Reaching a chosen minimum direct gap in BeO (P4_2/mnm) by adjusting strain along [110] under uniaxial stress

Calculations with MS0 in VASP 6.6.1 are used to determine the strain along [110] under uniaxial stress at which the minimum direct gap of BeO (P4_2/mnm) comes to 8.13 eV, within a tolerance of 0.01 eV. Runs can be made at -2, -1, 0, +1 and +2 %, but not at values in between or beyond these.

The search opens with a run at -1 %, and the result is 8.31 eV. This is too high, and a single run does not tell us which way to move, so a second run is made at -2 %. It gives 8.32 eV. Turning back to the other side follows from the last step having gone the wrong way. At +1 % the result is 8.20 eV. From the last two points, a straight line hits the target at about +2.7 %. Running at +2 %, as close as the settings allow, yields 8.12 eV. That is within the tolerance around the target of 8.13 eV, which brings the search to an end.